# Determination of the pressure at which LiZnB2 (P-6m2) attains a prescribed density

For LiZnB2 (P-6m2), the pressure is sought at which the density equals 3.954 g/cm³ within a tolerance of 0.010 g/cm³. The calculations are done with PBE in VASP 6.6.1. A run may be performed at each of the settings 0, 2, 4 and 6 GPa, but at no other setting.

Starting at 4 GPa, the calculation gives 3.881 g/cm³. It is known that pressure raises the density. As the value so far is too low, the next setting lies on the side this indicates, and the run at 6 GPa gives 3.948 g/cm³. This is within the tolerance, and the search ends here.